Here we have 12 crystals that contain cadmium, and we look for one with a shear modulus of 35.3 GPa, within 1.0 GPa. The shear modulus is calculated for one candidate at a time with PET-OMat-S in UPET 0.3.1.

Earlier calculations give us the mean nearest-neighbour distance of every candidate, listed here:

| candidate | structure | mean nearest-neighbour distance (Å) |
|---|---|---|
| MgCdCuO3 | Cmcm | 2.0276 |
| Mn2ZnCd3O6 | Cm | 2.0945 |
| Mn2CdSi | P4/mmm | 2.5373 |
| Cd6Te3Se2S | C2/m | 2.8815 |
| Mg2ZnCd4HgTe8 | Imm2 | 2.7943 |
| CdNiS2 | R3m | 2.3003 |
| CdAg2SnTe3S | Cc | 2.6500 |
| Be4CdSe5 | I-4m2 | 2.2969 |
| MgZn2Cd2S5 | R3m | 2.4235 |
| Cd6TeSe2S3 | P31m | 2.6179 |
| Cd2HgSeS2 | Imm2 | 2.5971 |
| Cd3PbSe2S2 | Pm | 2.6271 |

Earlier results for crystals that contain cadmium show that those with a larger mean nearest-neighbour distance mostly have a lower shear modulus. We use this to guide our choice.

For CdAg2SnTe3S, the first one we try, the shear modulus is 12.7 GPa. Since the result is too low, the next candidate should have a smaller mean nearest-neighbour distance. We take Mn2ZnCd3O6 (2.0945 Å) and get 24.0 GPa. That is too low, so next we try a crystal with a smaller mean nearest-neighbour distance: MgCdCuO3, whose mean nearest-neighbour distance is 2.0276 Å. It gives 35.0 GPa. This crystal meets the target of 35.3 GPa, so no more candidates need to be checked. In total the search took three runs.